## Selecting from crystals with the rock-salt structure by their volumes per atom

The task is to find, among 11 crystals with the rock-salt structure, one whose volume per atom is 9.8 Å³ within 0.9 Å³. Candidates are calculated one by one with PET-OMAD-S, using UPET 0.3.1.

For every candidate the mean atomic mass is known in advance. The values are given below.

```
candidate  mean atomic mass (u)
CdTe                        120
SnTe                        123
LuBi                        192
YS                           60
BiSb                        165
RbCl                         60
LaS                          85
MoN                          55
PbTe                        167
HfN                          96
AsTe                        101
```

Previous results for crystals with the rock-salt structure indicate that a higher mean atomic mass mostly comes with a larger volume per atom. Candidates are chosen with this in mind.

1. For BiSb, the first candidate, the calculation gives 31.2 Å³.
2. Being too high, the value points to a lower mean atomic mass. Accordingly, YS (60 u) is calculated next, giving 20.3 Å³.
3. Since the value exceeds the target, the search moves to MoN, whose mean atomic mass of 55 u is lower. Its result is 9.9 Å³.

This crystal is the one sought, and the search ends after three runs.